Goal: among 9 crystals of space group C2, a crystal with a shear modulus of 29 GPa (within 1 GPa). Each candidate was run singly with Stillinger-Weber in LAMMPS 22 Jul 2025. Values of volume per atom from earlier calculations, one per candidate:

```json
[
  {"candidate": "Zn5Te2S3", "volume per atom (Å³)": 23.35},
  {"candidate": "Cd2Hg3Te4Se", "volume per atom (Å³)": 32.55},
  {"candidate": "Zn4Hg2Te4SeS", "volume per atom (Å³)": 27.58},
  {"candidate": "CdHg5Te2Se2S2", "volume per atom (Å³)": 28.71},
  {"candidate": "Zn3Cd4HgTe8", "volume per atom (Å³)": 31.74},
  {"candidate": "Zn2Cd4TeS5", "volume per atom (Å³)": 24.51},
  {"candidate": "Zn6Te5Se", "volume per atom (Å³)": 27.36},
  {"candidate": "Cd4Hg2Te4SeS", "volume per atom (Å³)": 31.26},
  {"candidate": "Zn3Cd6HgTe8Se2", "volume per atom (Å³)": 30.90}
]
```

For crystals of space group C2, earlier results showed volume per atom and shear modulus moving in opposite directions: where the volume per atom was larger, the shear modulus was mostly lower. The candidates were chosen accordingly.

1. The first crystal calculated was Cd4Hg2Te4SeS, with a result of 21 GPa.
2. Below target, so the search went to Zn4Hg2Te4SeS, whose volume per atom of 27.58 Å³ is smaller. Result: 21 GPa.
3. Too low, so a crystal with a smaller volume per atom was taken next: Zn2Cd4TeS5 (volume per atom 24.51 Å³). It gave 37 GPa.
4. To bring the value down toward the target, a larger volume per atom was tried: Zn6Te5Se, at 27.36 Å³, which gave 24 GPa.

The search ended without a match. The results so far and the rule guiding the search indicated that the wanted crystal should have a volume per atom between 24.51 Å³ and 27.36 Å³, but none of the untried candidates fell in that range. The closest result was that of Zn6Te5Se, at 24 GPa.